A target defect formation energy among magnesium vacancies

Target: a defect formation energy of 7.5 eV, within 0.3 eV. Candidates: 9 magnesium vacancies. Each is calculated in turn with SevenNet-0 in SevenNet 0.13.0. Each candidate's outward shift of the neighbours is already known from earlier calculations, as listed below.

| candidate | crystal structure | defect | mean outward shift of neighbours (Å) |
|---|---|---|---|
| MgZn2O3 | P3m1 | Mg vacancy (site 2 of 2), cell of 35 atoms | 0.333 |
| Mg3ZnO4 | R-3m | Mg vacancy (site 1 of 2), cell of 31 atoms | 0.123 |
| Mg14SiSb | P-6m2 | Mg vacancy (next to 12 Mg), cell of 31 atoms | -0.017 |
| Mg2SiGeO6 | R3 | Mg vacancy (site 1 of 2), cell of 39 atoms | 0.089 |
| Mg2HgTe2Se | I-4m2 | Mg vacancy, +2.4% biaxial strain in the (001) plane, cell of 29 atoms | -0.068 |
| MgAlB4 | Immm | Mg vacancy, cell of 23 atoms | -0.027 |
| Mg5Hg3 | P6_3/mcm | Mg vacancy (8-fold site), cell of 31 atoms | -0.058 |
| MgO | rock salt | Mg vacancy, cell of 31 atoms | 0.110 |
| MgSiAs2 | R-3m | Mg vacancy, cell of 51 atoms | 0.054 |

For magnesium vacancies, earlier results link a larger outward shift of the neighbours to a higher defect formation energy in most cases, which helps pick the next candidate. For the Mg vacancy in Mg14SiSb, the first candidate, the defect formation energy comes out as 0.6 eV. That is too low, so the next candidate has a larger outward shift of the neighbours: the Mg vacancy in MgZn2O3, at 0.333 Å. It gives 7.9 eV. Above the target. The Mg vacancy in Mg3ZnO4 has a smaller outward shift of the neighbours, 0.123 Å, and gives 7.2 eV. That matches 7.5 eV within the tolerance. The search stops after three runs.